The lattice parameter c of InBN2 (R32) is to be brought to 20.401 Å, within 0.100 Å, by choosing the pressure. Each run is a rev-vdW-DF2 calculation in Quantum ESPRESSO. The available settings are 0, 4, 8 and 12 GPa. Runs cannot be performed anywhere else.

Run 1 at 12 GPa: 17.957 Å. The value so far is too low. Since pressure usually shortens the lattice parameters, the next setting to try is 8 GPa, which gives 18.525 Å. Continuing in the same direction, at 4 GPa the result is 19.249 Å. A straight line through the two latest results meets the target near −2.4 GPa, so the next run is at 0 GPa: 20.386 Å. This is within the tolerance of the target, so the search ends here.